We want the pressure at which the lattice parameter a of SiO2 (P3_221) reaches 4.8869 Å, within 0.0100 Å, and we find it with PBE calculations in the unnamed plane-wave code. The runs are limited to 0, 1.5, 3 and 6 GPa, and nothing in between.

We start at 1.5 GPa and get 4.9459 Å. Right now we are too high. Here the physics helps: pressure usually shortens the lattice parameters. That points us to 6 GPa, which gives 4.7801 Å. The linear estimate from the last two runs puts the target at about 3.1 GPa. So we go to 3 GPa, the nearest setting we have, which gives 4.8831 Å. That falls inside the tolerance around the target, and we are done after three runs.